Among 13 crystals of space group P3m1, one with a maximum zone-centre phonon frequency without LO shift of 634 cm⁻¹ is wanted. Results within 20 cm⁻¹ count as a match. The maximum zone-centre phonon frequency without LO shift comes from PBEsol calculations in the unnamed plane-wave code, done for one candidate after another.

The next table shows one value per candidate. It is the volume per atom, taken from earlier calculations.

| candidate | volume per atom (Å³) |
|---|---|
| ZrHfRuN3 | 10.8 |
| Ge11Pb | 24.1 |
| InAgAuSn | 22.1 |
| Al2GaB3As6 | 17.9 |
| MgZn3S4 | 20.0 |
| Ga3SbP2 | 22.8 |
| MoGeC2 | 12.3 |
| HfTa2CN2 | 11.0 |
| Si5Ge | 20.4 |
| ZnCd2S3 | 22.8 |
| ZnCd5Se6 | 27.1 |
| Ga6Sb2AsP3 | 23.2 |
| ZrMo2CN2 | 10.6 |

Among crystals of space group P3m1, a larger volume per atom mostly goes with a lower maximum zone-centre phonon frequency without LO shift. This is known from earlier results. It helps us choose the next candidate.

The search begins with Ga3SbP2. Its maximum zone-centre phonon frequency without LO shift is 357 cm⁻¹. The value lies below the target. A crystal with a smaller volume per atom is therefore next. This is MoGeC2, at 12.3 Å³. The result is 709 cm⁻¹. The last result is above the target. So I looked for a larger volume per atom. Al2GaB3As6 has a volume per atom of 17.9 Å³ and gives 638 cm⁻¹. This crystal meets the target. No further candidates need to be checked.